### Screening crystals that contain germanium for a target transverse speed of sound

This study searches among 8 crystals that contain germanium for one with a transverse speed of sound of 2.75 km/s, to within 0.10 km/s, calculating candidates one by one with PBEsol in GPAW.

The mean nearest-neighbour distance of each candidate is already known from earlier calculations and is listed in the table below.

```
candidate,structure,mean nearest-neighbour distance (Å)
Ge3Se2S,Immm,2.7148
Ge2TeSe,P4/mmm,2.8695
GeC3,P-4m2,1.7167
Ge7C,P3m1,2.2866
Ti2Pt2SiGe,R3m,2.5270
VWSi2Ge2,P4/mmm,2.5645
Ge2SnTe2Se,P3m1,2.8405
GeSiO3,cubic perovskite,1.9400
```

The search is guided by a trend seen in earlier results for crystals that contain germanium, where a larger mean nearest-neighbour distance mostly comes with a lower transverse speed of sound.

For GeSiO3, the first candidate, the result is 5.13 km/s. The result lies above the target, so the next choice is VWSi2Ge2, with a larger mean nearest-neighbour distance of 2.5645 Å. This gives 4.20 km/s. To bring the value down toward the target, we move to a larger mean nearest-neighbour distance with Ge2TeSe, whose mean nearest-neighbour distance is 2.8695 Å. Its result is 2.75 km/s. Its result matches the target of 2.75 km/s within the tolerance, so the search stops after three runs with this crystal.